For PbO (single layer) we ask which biaxial strain in its plane gives an electron affinity of 1.64 eV within 0.01 eV. The answer comes from a series of AM05 calculations carried out in SIESTA. We can only run the calculation at the following settings: -0.5, 0, +0.5 and +1 %.

The first run, at -0.5 %, gives 1.60 eV. With the first run at one end of the range giving too low a value, the search can only continue toward the other end. The next step is 0 %, which yields 1.64 eV. Since this lies within the tolerance, we stop here.